For 9 films that contain gallium, the question is which one has a work function of 4.36 eV within 0.02 eV. Runs use PBE with VASP, one crystal at a time.

For each candidate, the mean nearest-neighbour distance is known from earlier calculations:

| candidate | crystal structure | film | mean nearest-neighbour distance (Å) |
|---|---|---|---|
| AlGaAu(111) | – | 7 Å, Al at the surface | 2.6245 |
| GaW4S8(001) | F-43m | 4.9 Å | 2.3438 |
| Ga2Au(111) | – | 7 Å, Ga at the surface | 2.6707 |
| V3Ga(010) | Cmmm | 6.2 Å | 2.5712 |
| GaAlN2(11-20) | R-3m | 4.4 Å | 2.0282 |
| GaCo2As(001) | P2_1 | 4.7 Å | 2.3525 |
| ScGa(110) | CsCl type | 14.2 Å | 2.9062 |
| Ti2AlGa(110) | P4/mmm | 8.0 Å | 2.7696 |
| Ti3Al2Ga(001) | P2/m | 13.9 Å | 2.7796 |

In earlier results for films that contain gallium, those whose mean nearest-neighbour distance is larger mostly have a smaller work function. The selection follows this rule, restricted to films that contain gallium. GaAlN2(11-20) comes first and gives 4.53 eV. Too high: the search moves to a larger mean nearest-neighbour distance, choosing GaW4S8(001) (2.3438 Å). The result is 4.37 eV. The value lies within the tolerance, so this crystal is the answer to the search.